**Search over biaxial strain in the (001) plane for a chosen density of states near the Fermi level of CaCoNiGe2 (I-4m2)**

The task is to find the biaxial strain in the (001) plane at which CaCoNiGe2 (I-4m2) has a density of states near the Fermi level of 0.68 states/eV per atom, to within 0.01 states/eV per atom. I use LDA in GPAW for the runs. In this workflow I am limited to the settings -3, -2, -1 and 0 %.

The run at 0 % comes first and gives 0.79 states/eV per atom. Because the first run, at the end of the range, gave a value that was too high, I could only move in one direction. I chose -2 % and obtained 0.72 states/eV per atom.

A straight line through the last two runs reaches the target at about -3.1 %. The nearest available setting is -3 %, which gives 0.68 states/eV per atom. This result is close enough to the target of 0.68 states/eV per atom, and I end the search after three runs.